Locating a prescribed shear modulus within crystals of three elements

The task is to find a crystal with a shear modulus of 110.11 GPa, within 4.00 GPa, among 13 crystals of three elements. Each candidate is calculated separately with MACE-MPA-0 in MACE 0.3.16. The following table gives the volume per atom of the candidates. The values come from earlier calculations.

| candidate | volume per atom (Å³) |
|---|---|
| In4NiCu (I422) | 19.4 |
| CoIrSi2 (P2_1) | 12.1 |
| Si6GeSn (P-42m) | 22.5 |
| Ni2CuSn (Ama2) | 13.4 |
| Al8CoNi3 (C2/m) | 15.2 |
| Ni3Sn2Sb2 (C2/m) | 18.7 |
| In8NiAu (C222) | 24.4 |
| FeNi2Rh (P3m1) | 12.3 |
| KPbBr3 (cubic perovskite) | 42.7 |
| NbWGe4 (P4/mmm) | 16.0 |
| AlNO4 (P3_221) | 10.3 |
| Zn2AgAu (P4/mmm) | 16.1 |
| Zn3GeO4 (P4/mmm) | 11.2 |

Among crystals of three elements, a larger volume per atom has in earlier results mostly gone together with a lower shear modulus. The search draws on this tendency.

1. A first calculation for KPbBr3 gives a shear modulus of 6.76 GPa.
2. This is too low, so a crystal with a smaller volume per atom comes next. It is NbWGe4, with a volume per atom of 16.0 Å³, and it gives 108.78 GPa.

The result falls within the tolerance around the target. This crystal is therefore the one looked for, found after two runs.